# Looking through crystals that contain chromium for a wanted Debye temperature

Which of 12 crystals that contain chromium has a Debye temperature of 432 K, within 20 K? The Debye temperature is calculated with PBEsol in VASP, one candidate at a time.

Previously calculated volume per atom per candidate:

| candidate | structure | volume per atom (Å³) |
|---|---|---|
| CrMoN2 | Pmm2 | 8.92 |
| CaCrO4 | I4_1/amd | 13.53 |
| Cr3GaN | Pm-3m | 10.78 |
| CrC | rock salt | 8.23 |
| Cr3Ge | Pm-3n | 11.60 |
| Cr2Ga | I4/mmm | 12.09 |
| Cr3GaO | Pm-3m | 10.84 |
| LiCrS2 | P-3m1 | 15.22 |
| CrSi2 | P6_222 | 11.59 |
| Cr6CdGe | Pm-3 | 12.41 |
| ZrCr2 | cubic Laves | 14.58 |
| TiCrC2 | R-3m | 8.94 |

For crystals that contain chromium, a larger volume per atom has mostly gone with a lower Debye temperature in earlier results. This guides the choice here.

Run 1: Cr3GaN, with a Debye temperature of 615 K. Since the last result is too high, tried Cr6CdGe (a larger volume per atom, 12.41 Å³) and got 507 K. Linear estimate from the last two results: target near a volume per atom of 13.54 Å³. Closest remaining candidate is CaCrO4 (13.53 Å³). Result: 426 K. Match found: this is the crystal that was looked for. Search closed.